### Looking through crystals that contain indium for a set value of longitudinal speed of sound

We have 12 crystals that contain indium and want the one whose longitudinal speed of sound is 4.65 km/s, give or take 0.10 km/s. Using PET-OMAD-S in UPET 0.3.1, we compute the longitudinal speed of sound candidate by candidate. For each candidate we already know the mean atomic mass, shown in the table below.

```
candidate          mean atomic mass (u)
Al2InSbP2 (Cm)                     58.7
InCuTe2 (C2/m)                    108.4
InMo3S3 (P6_3/m)                   71.3
GaInAsP3 (P3m1)                    58.7
ZnInSbTe (R3m)                    107.4
Al2GaInP4 (P-42m)                  45.3
YIn4N5 (I4/m)                      61.8
In3BAs2P2 (Pmm2)                   70.9
RbInTe2 (I4/mcm)                  113.9
AlGaIn2As4 (P3m1)                  78.3
Mg2VInO6 (Cc)                      31.0
Ga2InN3 (P3m1)                     49.4
```

For crystals that contain indium, earlier results suggest a simple rule: a higher mean atomic mass mostly means a lower longitudinal speed of sound. We follow it here.

First up is Ga2InN3, with a longitudinal speed of sound of 6.32 km/s.

The value is too high. Going to a higher mean atomic mass, the next candidate is InMo3S3 at 71.3 u, giving 3.49 km/s.

A linear estimate from the last two results points to a mean atomic mass of roughly 62.3 u. The closest remaining candidate is YIn4N5, at 61.8 u, which gives 6.00 km/s.

The last two results, joined by a straight line, suggest a mean atomic mass of about 66.9 u. Nearest among the rest is In3BAs2P2 with 70.9 u, and it comes out at 4.65 km/s.

This is the crystal we were looking for, found after four runs.